Objective: an effective hole mass of 1.9 mₑ ± 0.1 mₑ among 10 crystals of space group R3. Method: r2SCAN in VASP 6.6.1, one candidate per run. The candidates and their minimum direct gaps, as obtained in earlier calculations, are listed here.

| candidate | minimum direct gap (eV) |
|---|---|
| La2LuInO6 | 4.279 |
| Zn2Ge2N3Cl3 | 1.687 |
| AlGa3S6 | 1.771 |
| GaIn3S6 | 1.128 |
| Ti2ZnGeO6 | 2.015 |
| Ge7C5 | 0.858 |
| Li2ZrWO6 | 3.681 |
| MgCdWGeO6 | 2.071 |
| Ga2InN3 | 1.193 |
| Si5Ge7 | 0.669 |

Guiding rule, from earlier results for crystals of space group R3: the minimum direct gap and the effective hole mass mostly rise together, so a larger minimum direct gap points to a larger effective hole mass. AlGa3S6 is calculated first and gives 0.6 mₑ. Too low. Moving to a larger minimum direct gap, MgCdWGeO6 (2.071 eV) is calculated and yields 1.9 mₑ. That matches the target of 1.9 mₑ, so this crystal is the one sought. The search is complete after two runs.